## Adjustment of biaxial strain in the (001) plane toward a set density for AuPdSn8 (C222)

The aim was to find the biaxial strain in the (001) plane at which the density of AuPdSn8 (C222) reached 7.774 g/cm³, within 0.020 g/cm³. Calculations with PBE in CP2K were used. Runs were possible only at -2, -1, 0, +1 and +2 %.

A first calculation at +1 % returned 7.846 g/cm³. It is known that stretching a crystal usually lowers its density. Because the current value was too high, +2 % was chosen next. It gave 7.782 g/cm³. That met the target of 7.774 g/cm³ within the tolerance, which closed the search.